# Finding the strain along [1-100] under uniaxial stress that gives TiS (NiAs type) the volume per atom we want

Which strain along [1-100] under uniaxial stress gives TiS (NiAs type) a volume per atom of 14.71 Å³, to within 0.02 Å³? We find out by calculating with PET-MAD-S 1.6 in UPET. We can only run calculations at -3.6, -2.4, -1.2 and 0 %, so those are the settings we have to work with.

The first run, at 0 %, gives 14.92 Å³. Right now we are too high. Here the physics helps: stretching a crystal usually gives it more volume. That points us to -1.2 %, which gives 14.82 Å³. If we draw a straight line through the last two points, it reaches the target near -2.5 %. We run the closest available setting, -2.4 %, and get 14.72 Å³. That is within the tolerance, so we stop here after three runs.